The task is to find the strain along [0001] under uniaxial stress at which CdZnS2 (P3m1) has a band gap of 1.41 eV, within 0.01 eV. The calculations are carried out with PBEsol in FLEUR. Calculations are possible at -3.6, -2.4, -1.2 and 0 %, but not at any setting in between.

At -3.6 %, the first calculation gives 1.44 eV. At the extreme setting the value is too high. With no setting further out to try, the search has to continue on the opposite side, and -2.4 % is the next candidate. Its result is 1.41 eV. As this falls within the tolerance, we stop the search, having made two runs in total.